# Target minimum direct gap of SiGeO4 (Cmmm): determination of the required strain along [001] under uniaxial stress

The strain along [001] under uniaxial stress at which the minimum direct gap of SiGeO4 (Cmmm) reaches 4.45 eV within 0.03 eV is sought. It is determined by HSE06@PBE calculations with GPAW 26.7.0. The crystal structures were relaxed with PBE before these calculations. Only -1.5, 0, +1.5 and +3 % are supported as settings for new runs.

Starting at +3 %, the result is 4.29 eV.

The opening run at the outermost setting gave too low a value. The search was accordingly continued on the only side left, with +1.5 %, for which 4.46 eV was obtained.

This is within the tolerance, and the search ends.

From interpolation between the runs, about +1.59 % would give exactly 4.45 eV.